For TiS (NiAs type), which strain along [0001] under uniaxial stress gives a volume per atom of 14.33 Å³ within 0.01 Å³? Calculations with PBEsol in GPAW 26.7.0 decide. Only the settings -1.6, -0.8, 0, +0.8 and +1.6 % are available for calculation.

Starting at 0 %: 14.30 Å³. Result so far: too low. Known relation: stretching a crystal usually gives it more volume. Next setting accordingly: +1.6 %. Value: 14.38 Å³. The last two runs, joined by a straight line, put the target near +0.60 %. Run at +0.8 %, the closest available: 14.33 Å³. This is within the tolerance, and the search ends.